We look for a crystal among 11 crystals that contain aluminium whose minimum direct gap is 1.170 eV, to within 0.200 eV. Each candidate is calculated in turn, using LDA in Quantum ESPRESSO. The geometries used here come from an earlier relaxation with PBEsol.

Each candidate's mean atomic mass is already known. The table below shows these values.

| candidate | mean atomic mass (u) |
|---|---|
| ScAlN2 (P4/mmm) | 24.99 |
| AlBAs2 (P-4m2) | 46.91 |
| ScAl3N4 (Pm-3m) | 22.74 |
| AlBN2 (Pmn2_1) | 16.45 |
| ScAlO3 (Pnma) | 23.99 |
| Al4GaInN6 (P3m1) | 31.38 |
| Al2SiGeO7 (Cm) | 24.24 |
| Al3BAs4 (Amm2) | 48.93 |
| Al2GaP3 (P3m1) | 36.10 |
| RbHf2AlO6 (P4/mmm) | 56.54 |
| Al2GaInN4 (P-42m) | 36.82 |

Earlier results indicate a rule for crystals that contain aluminium. Those with a higher mean atomic mass mostly show a smaller minimum direct gap. The search relies on this rule.

We start with AlBN2. The calculation gives 4.494 eV. The result exceeds the target. So we choose AlBAs2, whose mean atomic mass is higher at 46.91 u. Its result is 0.406 eV. From a linear estimate through the last two points, the target lies at a mean atomic mass of about 41.22 u. Al2GaInN4, at 36.82 u, comes closest and returns 1.977 eV. The search does not find the wanted crystal. Its mean atomic mass is expected between 36.82 u and 46.91 u, according to the results and the guiding rule. No untried candidate has a mean atomic mass in that interval. The best result so far belongs to AlBAs2, with 0.406 eV. This conclusion rests on three runs in total.